Which of 10 crystals that contain titanium has a minimum direct gap of 2.1 eV within 0.1 eV? To answer this, the minimum direct gap was calculated candidate by candidate using HSE03 in VASP. The structures used in these calculations had previously been relaxed with PBEsol.

The candidates and their known values of mean atomic mass are given in the table below.

```
candidate	mean atomic mass (u)
TiSiO4 (F-43m)	23.32
BaSrTi2O6 (Fm-3m)	41.67
BaTiO3 (P4mm)	46.64
Ti2GaTlS6 (Pmm2)	56.22
TiSnO4 (P-3m1)	38.43
SrTi2PbO6 (I4mm)	48.65
TiSnS4 (I-4)	49.14
TiCu4S4 (I-42m)	47.81
MgTiO3 (R3m)	24.03
BaTiS3 (R3m)	56.28
```

For crystals that contain titanium, earlier results indicate that the minimum direct gap tends to be smaller when the mean atomic mass is higher. This was used to select the next candidate.

First, BaSrTi2O6 was calculated. The result is 3.0 eV.

This is above the target, so a crystal with a higher mean atomic mass was chosen next: TiSnS4, whose mean atomic mass is 49.14 u. It gives 2.1 eV.

The result matches the target of 2.1 eV within the tolerance, so this is the crystal sought.